Using PBE in GPAW, we calculate the minimum direct gap of candidates from a set of 12 crystals that contain silicon, one at a time, until one lies within 0.2 eV of 3.4 eV. All structures used here were first relaxed with r2SCAN. The table below lists the mean atomic mass of each candidate, which is already known.

<table>
<tr><th>candidate</th><th>structure</th><th>mean atomic mass (u)</th></tr>
<tr><td>Si3Ge</td><td>P3m1</td><td>39.2</td></tr>
<tr><td>TiSiO4</td><td>F-43m</td><td>23.3</td></tr>
<tr><td>Al2SiO5</td><td>C2/c</td><td>20.3</td></tr>
<tr><td>MgCdSiGeO6</td><td>R3</td><td>33.3</td></tr>
<tr><td>SnSiO4</td><td>Pmma</td><td>35.1</td></tr>
<tr><td>HfTiSi2O8</td><td>Pmmm</td><td>34.2</td></tr>
<tr><td>Si3SnO8</td><td>P-4m2</td><td>27.6</td></tr>
<tr><td>Si3Ge3N8</td><td>Cc</td><td>29.6</td></tr>
<tr><td>Si3Ge</td><td>R3m</td><td>39.2</td></tr>
<tr><td>SiSn3O8</td><td>C2/m</td><td>42.7</td></tr>
<tr><td>Si2GeSnO8</td><td>C2</td><td>31.3</td></tr>
<tr><td>Si3GeO8</td><td>C2</td><td>23.7</td></tr>
</table>

Earlier results for crystals that contain silicon show that those with a higher mean atomic mass mostly have a smaller minimum direct gap. We use this to guide the choice.

Our first candidate, HfTiSi2O8, gives a minimum direct gap of 1.6 eV.

That is too low, so we move to a crystal with a lower mean atomic mass: Si3SnO8, at 27.6 u. It gives 3.7 eV.

From a straight line through the last two results, the target should sit at a mean atomic mass of about 28.5 u. Si3Ge3N8, with 29.6 u, is the nearest remaining candidate and gives 3.6 eV.

This is the crystal we were looking for, so the search stops here.